The task is to find the biaxial strain in the (0001) plane at which AlInP2 (P3m1) has a volume per atom of 21.858 Å³, to within 0.070 Å³, using calculations with PBEsol in VASP. The calculations in this exercise can only be run at the following settings: -4.5, -3, -1.5 and 0 %.

Our first run is at −1.5 %, and it comes out at 22.308 Å³. Since the value is too high and stretching a crystal usually gives it more volume, there is no need to test settings on the other side. The next run, at −3 %, produces 21.818 Å³. This meets the target of 21.858 Å³ within the tolerance, and the search is complete. For an exact value of 21.858 Å³, interpolation between the runs gives a setting of about −2.88 %.